Which of 14 films with (010) faces has a minimum direct gap of 2.52 eV, within 0.10 eV? Calculations with PBEsol in the unnamed code are run for one candidate at a time.

For each candidate, earlier calculations provide the mean nearest-neighbour distance. They are summarised below.

| candidate | crystal structure | film | mean nearest-neighbour distance (Å) |
|---|---|---|---|
| LaTaO4(010) | P2/c | 11.3 Å | 1.980 |
| Sr2ZnBiP(010) | P2_1/m | 6.7 Å | 2.653 |
| Si2CN4(010) | P2_1/m | 5.5 Å | 1.486 |
| AlIn4Sb5(010) | Cm | 9.1 Å | 2.753 |
| SrSO3(010) | P2_1/m | 13.1 Å | 1.739 |
| Ga3InSbAs3(010) | Cm | 10.4 Å | 2.491 |
| CdSbS2Br(010) | C2/m | 5.9 Å | 2.549 |
| Sc3AlN4(010) | C2/m | 7.7 Å | 2.034 |
| Ga2In2BiP3(010) | Cm | 10.2 Å | 2.448 |
| Cs2CuAuO2(010) | C2/m | 11.6 Å | 2.199 |
| Al2Ga3InSb6(010) | Cm | 13.1 Å | 2.659 |
| InCdAgSe3(010) | Cm | 4.3 Å | 2.540 |
| MgSn2Pb2Se5(010) | Imm2 | 12.0 Å | 2.763 |
| Li2O(010) | Pnma | 4.6 Å | 1.818 |

Earlier work on films with (010) faces links the mean nearest-neighbour distance to the minimum direct gap inversely. Where the mean nearest-neighbour distance is larger, the minimum direct gap mostly falls. This guides the selection.

Ga2In2BiP3(010) is calculated first. The result is 0.77 eV. The value falls short of the target, so the search moves to a smaller mean nearest-neighbour distance. The next candidate, Li2O(010), has 1.818 Å. It yields 2.49 eV. This is the crystal that was looked for. No further candidate needs to be examined.